Which of 11 crystals that contain tungsten comes to a density of 10.1 g/cm³, within 0.3 g/cm³, was determined through successive PBE+D4 calculations in VASP, one candidate per run. The following table lists the candidates with their previously known mean atomic masses.

\begin{tabular}{lrr}
\hline
candidate & structure & mean atomic mass (u) \\
\hline
WC & rock salt & 97.9 \\
W3Bi & Cu3Au type & 190.1 \\
AuW & zinc blende & 190.4 \\
WCl6 & R-3 & 56.6 \\
WSe2 & P6\_3/mmc & 113.9 \\
WF & R3m & 101.4 \\
WS2 & P6\_3/mmc & 82.7 \\
WC & Cmmm & 97.9 \\
WSi2 & P6\_222 & 80.0 \\
WS2 & R3m & 82.7 \\
WGe & rock salt & 128.2 \\
\hline
\end{tabular}

Earlier results for crystals that contain tungsten show that those with a higher mean atomic mass mostly have a higher density, and this trend guided the choice.

The initial candidate, WC (rock salt), has a calculated density of 15.7 g/cm³.

This is too high, so a crystal with a lower mean atomic mass is taken next: WCl6, with a mean atomic mass of 56.6 u. It gives 3.6 g/cm³.

A linear estimate from the two latest results places the target near a mean atomic mass of 78.8 u. The nearest remaining crystal is WSi2 (80.0 u), which yields 10.0 g/cm³.

This crystal is therefore the one that was sought, and the search ended there.